Goal: find the share of N replaced by O at which the maximum gap near the Fermi level of Sc3Al2GaN6 (Cm) reaches 2.18 eV, within 0.03 eV. Calculations with r2SCAN+rVV10 in VASP 6.6.1. The crystal structures used here had been relaxed with r2SCAN. Only 0, 5.56, 8.33 and 16.67 % are open for calculation.

The starting run, at 5.56 %, yields 2.44 eV.
Result too high, direction unknown. At 0 %: 2.67 eV.
Straight-line estimate: 11.8 %. Next run at 8.33 %, the nearest available, returns 2.34 eV.
Right direction, not far enough. Next run at 16.67 %: 2.17 eV.
This is within tolerance of the target, so the search ends.
For exactly 2.18 eV, interpolation gives about 16.18 %.